Among 13 films that contain arsenic, one with an ionisation energy of 5.423 eV to within 0.030 eV was sought. Candidates were calculated one at a time with HSE06@PBE in GPAW 26.7.0. Prior to computing the properties, each structure was relaxed with PBEsol.

From earlier calculations, the band gap is already known for every candidate. These values are collected below.

| candidate | crystal structure | film | band gap (eV) |
|---|---|---|---|
| Al6SbAs3P2(010) | Cm | 18.1 Å | 1.3 |
| AlGa4InAs6(010) | Cm | 6.1 Å | 0.8 |
| In5Sb3As2(110) | – | 12 Å, As at the surface | 0.9 |
| SrCd2As2(10-11) | P-3m1 | 6.8 Å | 1.4 |
| In5As2P3(110) | – | 10 Å, As at the surface | 1.5 |
| AlGa2As3(010) | Cm | 18.1 Å | 1.5 |
| Al5AsP4(100) | I-4 | 17.4 Å | 1.1 |
| AlGaAg2As2I2(100) | C2 | 12.3 Å | 1.6 |
| Al2GaIn2As5(010) | Cm | 4.1 Å | 2.3 |
| Ga5As2P3(110) | – | 10 Å, As at the surface | 1.4 |
| GaAlAs2(11-20) | R3m | 12.0 Å | 1.6 |
| AlInAsP(11-20) | P3m1 | 4.1 Å | 2.6 |
| Al2GaAs2P(11-20) | P3m1 | 7.9 Å | 1.8 |

Earlier results for films that contain arsenic show that those with a larger band gap mostly have a higher ionisation energy. This trend guided the choice of candidates.

For AlGa2As3(010), the first candidate, the result is 5.382 eV. Since the value falls short, a candidate with a larger band gap comes next. That is AlGaAg2As2I2(100) (1.6 eV), which gives 5.447 eV. This crystal is therefore the one sought, and the search ends here.